Using VASP 6.6.1 with G0W0@PBE, we vary the biaxial strain in the (0001) plane for SiC2 (P3m1) until its band gap comes to 2.048 eV, within 0.020 eV. Before these calculations, all structures were relaxed with a different method, PBE. The available runs cover -3.6, -2.4, -1.2 and 0 % and no other settings.

We start at -2.4 % and obtain 1.896 eV. Too low, but a single run does not tell us the direction. At -1.2 % the result is 2.058 eV. The result is close enough to 2.048 eV, and no further runs are needed.